Here 12 crystals that contain tin are checked one at a time for an effective hole mass of 1.3 mₑ, to within 0.1 mₑ, using r2SCAN in VASP. For reference, the table below gives the band gap of the candidates, taken from earlier calculations.

```json
[
  {"candidate": "MgAg2SnS4 (Ama2)", "band gap (eV)": 0.77},
  {"candidate": "SnPb5Te6 (C2/m)", "band gap (eV)": 0.79},
  {"candidate": "Si2GeSnO8 (C2/m)", "band gap (eV)": 3.45},
  {"candidate": "Ge3SnO8 (C2/m)", "band gap (eV)": 2.04},
  {"candidate": "GeSnTeS (R3m)", "band gap (eV)": 0.55},
  {"candidate": "KScSn2O6 (P4/mmm)", "band gap (eV)": 2.29},
  {"candidate": "NaBeAgSnSe4 (I-4)", "band gap (eV)": 0.60},
  {"candidate": "ZrSnS4 (Pc)", "band gap (eV)": 0.68},
  {"candidate": "SrSn6N8 (Imm2)", "band gap (eV)": 1.94},
  {"candidate": "ZrSnPb2O6 (Amm2)", "band gap (eV)": 2.96},
  {"candidate": "BaZrTiSnO6 (P4mm)", "band gap (eV)": 1.48},
  {"candidate": "HfSi2SnO8 (Cm)", "band gap (eV)": 3.83}
]
```

Among crystals that contain tin, a larger band gap has mostly gone with a larger effective hole mass in earlier results. That guides the choice here.

Candidate one is ZrSnPb2O6, which gives 0.7 mₑ. Since the result is too low, we turn to HfSi2SnO8, which has a larger band gap (3.83 eV). It gives 2.1 mₑ. Drawing a straight line through the last two results, the target should lie near a band gap of 3.33 eV. The closest remaining candidate is Si2GeSnO8 (3.45 eV), which gave 1.3 mₑ. This crystal meets the target, and we stop.